Search over the biaxial strain in the (110) plane for a specified volume per atom in TiPtGe (half-Heusler)

This workflow searches for the biaxial strain in the (110) plane that brings the volume per atom of TiPtGe (half-Heusler) to 16.762 Å³ (tolerance 0.060 Å³). Each run is a PBEsol calculation in Quantum ESPRESSO. Only the settings -3, -1.5, 0, +1.5 and +3 % are available for runs in this workflow.

The search begins with a run at -3 %. The result is 16.645 Å³. Because stretching a crystal usually gives it more volume and the current value is too low, the workflow selects 0 % as the next setting. It returns 17.242 Å³. The target lies between the results at -3 % and 0 %, so the next run is at -1.5 %, between the two. It gives 16.948 Å³. No setting meets the tolerance. The target of 16.762 Å³ lies between the results for the neighbouring settings -3 % and -1.5 %, but neither is close enough. The nearer is -3 %, at 16.645 Å³. A straight line between the two results reaches the target at about -2.4 %.